# Selecting among crystals that contain nitrogen by band gap

The aim is to find, among 10 crystals that contain nitrogen, one whose band gap equals 1.29 eV within 0.10 eV. Candidates are calculated one at a time with RPBE, using Elk. All structures used here were relaxed beforehand with PBE.

The table below gives the known mean atomic mass for every candidate.

```
candidate  structure  mean atomic mass (u)
ZnIr3N         Pm-3m                 131.2
YGaN2          P-4m2                  46.7
Y2InN3          Immm                  55.8
GaSbN2         P-4m2                  54.9
ScGaN2         P-4m2                  35.7
Zr5CN4          R-3m                  52.4
Zr3NbN4         Cmmm                  52.8
Al2InN3         Immm                  35.1
GaAlN2         P-4m2                  31.2
Sc2InN3         Immm                  41.1
```

Earlier results for crystals that contain nitrogen show that those with a higher mean atomic mass mostly have a smaller band gap. This guides the choice of candidates.

1. We start with YGaN2, which gives 0.48 eV.
2. The value is too low. We therefore turn to GaAlN2, whose mean atomic mass is lower at 31.2 u, and obtain 2.70 eV.
3. A straight line through the two most recent results meets the target at a mean atomic mass near 41.0 u. The nearest remaining candidate, Sc2InN3 with 41.1 u, gives 1.20 eV.

Sc2InN3 gives 1.20 eV, which meets the target, and the search ends.